Goal: find, among 11 crystals of three elements, a crystal whose band gap is 1.8 eV within 0.2 eV. Calculations use LDA in ABINIT 10.8.3, one candidate at a time. Candidates and their known mean atomic mass:

```
candidate         structure  mean atomic mass (u)
Sc3PbB                Pm-3m                    71
TiGeO4               Pmn2_1                    31
CaNi2As2             I4/mmm                    61
RbMgF3     cubic perovskite                    33
Sr3CdO4               Pm-3m                    55
Ga5InN6                P3m1                    46
TaNbRu2              P4/mmm                   119
RuOsSi2              P4/mmm                    87
GeSnO4                 Cmmm                    43
Al3BN4                 P3m1                    18
TaAgO3                 R-3c                    67
```

Guiding the choice: in earlier results for crystals of three elements, those with a higher mean atomic mass mostly had a smaller band gap.

For Sc3PbB, the first candidate, the calculated band gap is 0.0 eV. Too low. Next is Sr3CdO4, which has a lower mean atomic mass (55 u), giving 0.7 eV. The linear estimate from the last two results is a mean atomic mass of about 30 u. Of the crystals left, TiGeO4, at 31 u, is nearest, and it gives 1.7 eV. That matches the target within tolerance, and the search ends with this crystal.